This section finds the pressure that gives Sb (R-3m) a Drude plasma energy of 2.68 eV. The tolerance is 0.02 eV. LDA calculations in SIESTA 5.4.2 are used. The choice of setting is limited to 0, 0.5, 1 and 2 GPa.

The search begins at 0 GPa, which gives 2.57 eV. The first run used a setting at one end of the range. Its result was too low. Only settings on one side remain, so the next run uses 1 GPa. It gives 2.82 eV.

A linear estimate from the last two runs puts the target near 0.44 GPa. We run at 0.5 GPa, the closest setting, and get 2.68 eV. This value is within the tolerance of the target. The search took three runs in total.

The full list of runs is given below, in run order.

```
pressure (GPa),Drude plasma energy (eV)
0,2.57
1,2.82
0.5,2.68
```